For BN (wurtzite), we look for the biaxial strain in the (10-10) plane at which the minimum direct gap equals 8.064 eV to within 0.030 eV. Each run uses PBEsol in the unnamed code. We can run the calculation at -0.8, 0, +0.8 and +1.6 %, but not at any other setting.

We start at 0 % and obtain 8.212 eV.

Too high, but a single run does not tell us the direction. At -0.8 % the result is 8.217 eV.

Wrong direction: the next run goes to +0.8 %, on the opposite side, and yields 8.147 eV.

Going further in the same direction, the run at +1.6 % gives 7.986 eV.

The search ends without a match. Settings +0.8 % and +1.6 % are neighbours, and their results enclose 8.064 eV, yet both fall outside the tolerance. Closest is +1.6 % at 7.986 eV. Linear interpolation puts the target near +1.21 %.

Below, the runs described above are listed in the sequence in which they were made.

\begin{tabular}{lr}
\hline
strain (\%) & minimum direct gap (eV) \\
\hline
0 & 8.212 \\
-0.8 & 8.217 \\
0.8 & 8.147 \\
1.6 & 7.986 \\
\hline
\end{tabular}